Finding a crystal with a given work function among films that contain magnesium

The question is which of 15 films that contain magnesium has a work function of 4.082 eV, within 0.060 eV. It is answered by calculating the work function of the candidates one by one, with PBEsol in GPAW 26.7.0. Before the search is started, the known values of mean nearest-neighbour distance for the candidates are listed, taken from earlier calculations.

```
candidate,crystal structure,film,mean nearest-neighbour distance (Å)
MgGeN2(11-20),R-3m,4.4 Å,2.00
MgZn2CdO4(010),Amm2,3.9 Å,1.94
MgFeF4(010),Cmmm,13.7 Å,1.98
MgAl2Cu(010),Cmcm,13.8 Å,2.53
MgSc2Al(110),Heusler,7.3 Å,2.93
Li5Mg(10-10),P-62m,13.7 Å,3.00
MgZn2(001),C2/c,4.8 Å,2.73
MgZnAlCu(001),–,"7 Å, Zn at the surface",2.50
Mg2Zn3(10-10),–,"11 Å, Mg at the surface",2.59
Ca2MgScSi2(11-20),–,"9 Å, Sc at the surface",2.78
MgZnAg(001),–,"10 Å, Zn at the surface",2.71
MgNi(110),CsCl type,12.8 Å,2.57
MgPb(100),Pmma,8.0 Å,3.17
LiMgAg(001),–,"10 Å, Li at the surface",2.79
MgAlTlCu(001),–,"7 Å, Tl at the surface",2.64
```

Among films that contain magnesium, a larger mean nearest-neighbour distance has mostly been found together with a smaller work function in earlier results. The search is guided by this rule.

To begin with, the work function of Mg2Zn3(10-10) is calculated. It is 3.778 eV.

A smaller mean nearest-neighbour distance should bring the value up, so MgAl2Cu(010) is chosen, with 2.53 Å. Its result is 3.725 eV.

The rule of thumb does not hold for MgAl2Cu(010): its result has moved away from the target. Other factors besides mean nearest-neighbour distance must play a part, and the search is continued. A smaller mean nearest-neighbour distance should bring the value up, so MgZnAlCu(001) is chosen, with 2.50 Å. Its result is 4.090 eV.

This crystal is therefore the one that was looked for, and the search is complete.